# Locating a desired effective electron mass among crystals of space group P3m1

To find a crystal among 11 crystals of space group P3m1 with an effective electron mass of 0.15 mₑ to within 0.02 mₑ, sequential r2SCAN+D3(BJ) calculations were carried out in VASP 6.6.1. Prior to these calculations, the structures were relaxed with PBE+D3(BJ). The minimum direct gap of each candidate, known from earlier calculations, is listed below.

| candidate | minimum direct gap (eV) |
|---|---|
| GaInSe2 | 0.758 |
| CaPb2I6 | 2.744 |
| Li2CuBr2Cl | 2.808 |
| GaIn3Te2Se2 | 0.394 |
| GaIn3Se4 | 0.732 |
| Na2CuBr2Cl | 2.109 |
| Al4Te2SeS | 1.828 |
| Ga4In4Se5S3 | 1.016 |
| Al2Ga5InSe8 | 1.313 |
| Al3Ga5Se6S2 | 1.489 |
| Ga3InSe3S | 1.234 |

Earlier results for crystals of space group P3m1 showed that those with a larger minimum direct gap mostly had a larger effective electron mass. This trend guided the choice of candidates.

We began with Al3Ga5Se6S2, which gave 0.63 mₑ. Since the value exceeded the target, the next candidate was chosen with a smaller minimum direct gap. The calculation for GaIn3Te2Se2 (0.394 eV) yielded 0.08 mₑ. A linear estimate based on the last two results gave a minimum direct gap of about 0.533 eV. The candidate GaIn3Se4, with 0.732 eV, was closest and resulted in 0.11 mₑ. Drawing a straight line through the last two results gave an estimated minimum direct gap of about 1.183 eV. The closest remaining candidate was Ga3InSe3S, with 1.234 eV, which gave 0.14 mₑ. This crystal was accordingly the one sought, and no further candidates were examined after four runs.